### Finding the pressure that gives S (C2/m) the lattice parameter b we want

We now use VASP and r2SCAN+D3(BJ) to find out at what pressure the lattice parameter b of S (C2/m) comes to 7.0897 Å, allowing a tolerance of 0.0400 Å. Runs are possible at 0, 2, 4 and 8 GPa, and at no other settings in between or beyond these.

At 0 GPa, the first run comes out at 7.4822 Å. So far the value is too high. Since pressure usually shortens the lattice parameters, the next setting to try is 2 GPa, which gives 7.1900 Å. We are getting closer, but not yet there. Going further, to 4 GPa, gives 6.9972 Å. So no available setting is close enough. The target of 7.0897 Å lies between the results of the neighbouring settings 2 GPa and 4 GPa, both outside the tolerance. We report 4 GPa as the closest, with 6.9972 Å, and note that a straight line between the two results reaches the target at about 3.0 GPa.